Search among crystals that contain zirconium by minimum direct gap

Calculations with PBE in CP2K, done for one candidate at a time, are used to find which of 11 crystals that contain zirconium has a minimum direct gap of 1.08 eV, within 0.10 eV.

The table below lists the mean nearest-neighbour distance of each candidate, taken from earlier calculations.

```
candidate              mean nearest-neighbour distance (Å)
ZrO2 (P3_121)                                        1.974
Sr2ZrSnO6 (Fm-3m)                                    2.249
ZrSiO4 (I4_1/a)                                      1.749
BaCaZr2O6 (Cmmm)                                     2.229
MgZrAl2O6 (P4/mmm)                                   1.970
Zr2Pb3S7 (I4/mmm)                                    2.634
SrZr2Nb2Pb2O12 (R-3m)                                2.155
ZrTlCuS3 (Cmcm)                                      2.519
ZrSe2 (P2_1/c)                                       2.671
Zr2TiSnO8 (I-42m)                                    1.996
ZrSiO4 (P-3m1)                                       1.758
```

For crystals that contain zirconium, earlier results point to a trend: a larger mean nearest-neighbour distance mostly comes with a smaller minimum direct gap. The choice of candidates follows it.

1. For ZrSiO4 (I4_1/a), the first candidate, the result is 4.23 eV.
2. With the value above the target, Zr2Pb3S7 is tried next for its larger mean nearest-neighbour distance of 2.634 Å. The result is 1.13 eV.

After two runs, Zr2Pb3S7 gives 1.13 eV, which meets the target.